The goal was to identify which of 11 crystals of four elements has an effective electron mass of 0.28 mₑ to within 0.03 mₑ. For this purpose, the effective electron mass was calculated with SCAN in VASP 6.6.1, one candidate after another.

The following table gives, for each candidate, the band gap known from earlier calculations.

```
candidate	structure	band gap (eV)
BaHf2PbO6	Pmm2	4.019
ScAl2InO6	Cm	2.945
KScZr2O6	Amm2	3.910
KLuZr2O6	Pmm2	4.158
BaHfAs2O8	P-3m1	4.457
HfTiPb2O6	Fm-3m	2.806
BaSrHf2O6	Fm-3m	4.206
ZnAlPS	R3m	2.550
Si2GeSnO8	Cmmm	3.285
SiGeSn2O8	Immm	2.189
Ba2TiPbO6	P4/mmm	1.045
```

For crystals of four elements, a larger band gap has mostly been found alongside a larger effective electron mass in earlier results, which informed the order in which candidates were examined. The search started with BaHfAs2O8, whose effective electron mass comes out as 0.48 mₑ. This is above the target, so we turned to a crystal with a smaller band gap, namely KScZr2O6 (3.910 eV), which gives 1.63 mₑ. Unexpectedly in light of the rule of thumb, KScZr2O6 brings the value further from the target, implying that more than the band gap is involved. We then continued the search. As the value lies above the target, the search continued with Ba2TiPbO6, which has a smaller band gap of 1.045 eV and gives 0.29 mₑ. Its value matches the target of 0.28 mₑ within the tolerance, so this is the crystal that was sought.